At which biaxial strain in the (0001) plane does the mean nearest-neighbour distance of SiGeC (P-3m1) reach 1.911 Å, within 0.002 Å? We answer this with r2SCAN+rVV10 calculations in VASP 6.6.1. Runs can be performed at -3.6, -2.4, -1.2 and 0 %, but not at any intermediate setting.

Our first run is at -2.4 % and gives 1.889 Å. Because stretching a crystal usually moves its atoms apart, a value that is too low points toward -1.2 %. That run gives 1.901 Å.

Drawing a straight line through the latest two points puts the target near -0.2 %. At 0 %, the closest setting, the result is 1.912 Å. The result falls within the tolerance, and no further runs are needed.